Finding the strain along [1-100] under uniaxial stress that gives HfSeS (P3m1) a target band gap

At which strain along [1-100] under uniaxial stress does the band gap of HfSeS (P3m1) reach 0.457 eV, within 0.009 eV? You answer this with PBE+D3(BJ) calculations in VASP. For this task, you pick your runs from -1.5, -0.75, 0, +0.75 and +1.5 % and from nothing else.

Run one uses 0 % and returns 0.540 eV. The value is above the target. A single run gives no direction, so you try +1.5 % next and get 0.545 eV. The value moved away from the target. You switch to -1.5 % on the other side and get 0.374 eV. Between -1.5 % and 0 % the value crosses the target, so -0.75 % comes next. It gives 0.458 eV. The value is within the tolerance, and the search ends after four runs.